Task: find the biaxial strain in the (0001) plane that brings the density of states near the Fermi level of Ta5Al2C3 (R-3m) to 0.165 states/eV per atom (tolerance 0.006 states/eV per atom). Method: BLYP, program: SIESTA. Before these calculations, the structures were relaxed with PBE. The calculations are restricted to the settings -2, -1, 0, +1 and +2 %.

Starting at 0 % gives 0.211 states/eV per atom. Too high. To find the direction, a second run follows at +2 %, with the result 0.288 states/eV per atom. A straight line through the last two runs reaches the target at about −1.2 %. The nearest available setting is −1 %, which gives 0.179 states/eV per atom. The last step went the right way but not far enough, so the next run is at −2 %, further on. It gives 0.161 states/eV per atom. The tolerance is met, so no further run is needed.